Calculations with PBE+D3(BJ) in PySCF are carried out on 13 crystals of three elements, one at a time, to find one with an effective electron mass of 0.17 mₑ, within 0.01 mₑ. The atomic positions and cell parameters were fixed at the result of a preceding relaxation with PBEsol. The band gap of each candidate is known from earlier calculations and is listed below.

```
candidate	band gap (eV)
Cs2IBr (Pmmm)	3.85
BaSeS (Cc)	0.89
Ba4Se3S (Pm-3m)	2.01
AlBN2 (P-4m2)	3.06
Li8Se3O (Pm-3m)	2.49
Al4SbAs3 (P-43m)	0.79
Ba4SeS3 (Pm-3m)	2.12
In4AsP3 (Cm)	0.34
Al3GaSb4 (P-4m2)	0.84
Sr4Te3S (Pm-3m)	1.96
Sr4TeS3 (Pm-3m)	2.41
Al4Sb3As (P-43m)	0.77
Al2AsP (R3m)	1.42
```

In earlier results for crystals of three elements, those with a larger band gap have mostly shown a larger effective electron mass. The search makes use of this relation when selecting candidates. For Sr4TeS3, the first crystal considered, the calculation gives 0.37 mₑ. Since the result exceeds the target, the next candidate should have a smaller band gap. Al4Sb3As, at 0.77 eV, is selected and yields 0.17 mₑ. This crystal is therefore the one sought, and the search ends after two runs.